**Volume per atom across crystals that contain indium: looking for a match to the target**

Which of 11 crystals that contain indium has a volume per atom of 22.48 Å³, within 0.10 Å³? The volume per atom was calculated with GFN1-xTB in tblite 0.8.0, one candidate at a time. We already know the mean atomic mass for all candidates, as shown below.

| candidate | structure | mean atomic mass (u) |
|---|---|---|
| GaInAs2 | P-4m2 | 83.6 |
| Ga3InAs2P2 | Cm | 67.0 |
| Al3GaInAs5 | Cm | 64.0 |
| Al2GaIn3P6 | P3m1 | 54.5 |
| Ga2In3As3P2 | R3m | 77.1 |
| Al2Ga3InP6 | Pm | 47.0 |
| Al2Ga2InP5 | Cm | 46.3 |
| AlGa4InAs6 | P3m1 | 72.5 |
| GaInP2 | Pmn2_1 | 61.6 |
| AlGa6InP8 | Pm | 50.5 |
| InP | rock salt | 72.9 |

Within crystals that contain indium, the mean atomic mass and the volume per atom have mostly risen together in earlier results: a higher mean atomic mass, a larger volume per atom. That helps decide where to look.

Starting with Al3GaInAs5, the calculated volume per atom is 22.75 Å³. Too high, so we looked for a lower mean atomic mass. The choice is GaInP2, whose mean atomic mass is 61.6 u, and the result is 24.06 Å³. Contrary to the rule of thumb, GaInP2 took the value further from the target. The mean atomic mass is evidently not the only factor, so the search carries on. Since the value is too high, the next candidate should have a lower mean atomic mass. That is Al2Ga3InP6, at 47.0 u, and it yields 22.54 Å³. That settles it. This crystal is the one looked for, after three runs in total.